**Share of Cl replaced by Br needed for a given formation energy in ZrHfCl8 (P2)**

The formation energy of ZrHfCl8 (P2) is to be brought to -1.9832 eV/atom, within 0.0200 eV/atom, by varying the share of Cl replaced by Br. Each run is a PET-MAD-S 1.6+D3(BJ) calculation in UPET. Runs are possible only at the following settings: 0, 37.5, 50, 87.5 and 100 %.

Starting at 0 %, the result is -2.1602 eV/atom. The value from the first run, taken at an end of the range, is too low. This leaves the settings on one side only, and 37.5 % comes next, giving -2.0317 eV/atom.

The last two runs give a linear estimate of about 52 %. At 50 %, the nearest available setting, the result is -1.9888 eV/atom. That is within the tolerance. The search stops here, after three runs.